A target lattice parameter a for Ta2WC3 (C2/m) and the pressure that yields it

Which pressure gives Ta2WC3 (C2/m) a lattice parameter a of 13.511 Å? A result within 0.009 Å counts as a hit. Runs are made with PBEsol in the unnamed plane-wave code. The runs are limited to 0, 5, 10 and 15 GPa.

The first run is at 0 GPa. It gives 13.575 Å. So far the result is too high. Since pressure usually shortens the lattice parameters, we move to 10 GPa. The result is 13.455 Å. Draw a straight line through the last two results. It meets the target near 5.3 GPa. The closest setting we can use is 5 GPa, which gives 13.513 Å. The search ends here. At 5 GPa the value is 13.513 Å, which meets the target of 13.511 Å. It took three runs.

The table below lists all runs described above, in the order in which they were made.

| pressure (GPa) | a (Å) |
|---|---|
| 0 | 13.575 |
| 10 | 13.455 |
| 5 | 13.513 |